### How the band gap of Si4GeC5 (P3m1) depends on biaxial strain in the (0001) plane: status of the search

My target is a band gap of 1.31 eV for Si4GeC5 (P3m1), with a tolerance of 0.01 eV. I vary the biaxial strain in the (0001) plane and calculate each setting with TPSS in VASP. Before these calculations, the structures had been relaxed with PBEsol. Runs are possible only at -0.5, 0, +0.5 and +1 %, so the answer has to come from these settings.

My first calculation was at +1 %. The result is 1.38 eV. Since the first value, taken at one end of the available settings, was too high, the remaining candidates all lie on a single side. Next comes 0 %, and it gives 1.32 eV. This result lies within the tolerance, and I ended the search at this point.